At what biaxial strain in the (001) plane is the in-plane stress of NbWMo2 (Pm) equal to −9.8 GPa, within 1.0 GPa? PET-OMAD-S calculations in UPET give the answer. Runs are possible only at the following settings: -3, -1.5, +1.5 and +3 %.

At +1.5 % the result is 4.9 GPa.

−1.5 % comes next, because more stretching needs more tensile stress and the value so far is too high. It gives −4.9 GPa.

A straight line through the two latest runs points to about −3.0 %. The run at −3 %, closest to it, gives −10.0 GPa.

This meets the target of −9.8 GPa within the tolerance, and the search ends after three runs.

The table gives every run from this text in the order it was made.

| strain (%) | in-plane stress (GPa) |
|---|---|
| 1.5 | 4.9 |
| −1.5 | −4.9 |
| −3 | −10.0 |